### Which of the crystals with the zinc-blende structure has the band gap we want

We have 14 crystals with the zinc-blende structure and want the one whose band gap is 1.43 eV, within 0.10 eV. Each candidate gets its own LDA calculation in Quantum ESPRESSO, one after another. Before any of this, the structures had been relaxed with a different method, PBEsol. Each candidate's mean atomic mass is already available, as listed here:

```
candidate  mean atomic mass (u)
SiC                       20.05
ZnSe                      72.18
BeS                       20.54
AuI                      161.94
ZnO                       40.69
AlN                       20.49
CuI                       95.22
InN                       64.41
GaSb                      95.74
CuCl                      49.50
HgS                      116.33
CuBr                      71.72
CdTe                     120.00
WN                        98.92
```

We lean on earlier results for crystals with the zinc-blende structure here, which show that those with a higher mean atomic mass mostly have a smaller band gap.

Beginning with CuBr, we get a band gap of 0.35 eV. We're below the target, so we pick BeS, whose mean atomic mass of 20.54 u is lower. That gives 2.88 eV. A straight line through the last two results puts the target at a mean atomic mass of about 49.87 u. Among the candidates left, CuCl comes nearest with 49.50 u, and it gives 0.49 eV. Following a straight line through the last two results lands at a mean atomic mass near 38.11 u. ZnO, at 40.69 u, is the nearest remaining match, and it gives 0.64 eV. We were aiming for 1.43 eV, and combining everything computed so far with the rule we searched by, the wanted crystal should have a mean atomic mass between 20.54 u and 40.69 u. The trouble is that no untried candidate lies in that range. Across four runs, the closest value was 0.64 eV, for ZnO.